Target: a minimum direct gap of 2.705 eV, within 0.200 eV. Candidates: 11 crystals of three elements. Each is calculated in turn with LDA (VWN) in FLEUR MaX-R8.1. The calculations use structures relaxed beforehand with PBEsol. The mean atomic mass is known for all candidates and is given here.

```
candidate     structure  mean atomic mass (u)
Cu2ICl             P3m1                 72.36
ScPtSb     half-Heusler                120.60
Li8HfO6             R-3                 22.00
CaClF            P4/nmm                 31.51
BeSnAs2           I-42d                 69.39
AgAu3O2            R-3m                121.80
SrCaO2            P-6m2                 39.92
Ga3InP4              Cm                 55.99
LiMgBi     half-Heusler                 80.08
NaCu3O2            R-3m                 40.94
PbTiO3             I4/m                 60.61
```

For crystals of three elements, earlier results indicate that the minimum direct gap is mostly smaller where the mean atomic mass is higher. The search uses this to decide which candidate to try. Run 1 is BeSnAs2. Its minimum direct gap comes out as 0.786 eV. Too low, so the search moves to a lower mean atomic mass. CaClF has 31.51 u and gives 5.380 eV. Linear estimate: a mean atomic mass of about 53.57 u. Nearest remaining candidate: Ga3InP4, with 55.99 u. Result: 1.016 eV. A straight line through the last two points meets the target near a mean atomic mass of 46.52 u. Among those left, NaCu3O2 is nearest with 40.94 u. Its result is 1.308 eV. The result is below the target. SrCaO2 has a lower mean atomic mass (39.92 u) and is tried next. It gives 3.271 eV. The search ended without a match after five runs. The results so far and the search rule place the wanted mean atomic mass between 39.92 u and 40.94 u. None of the untried candidates falls in that range. The closest result was that of SrCaO2, with 3.271 eV.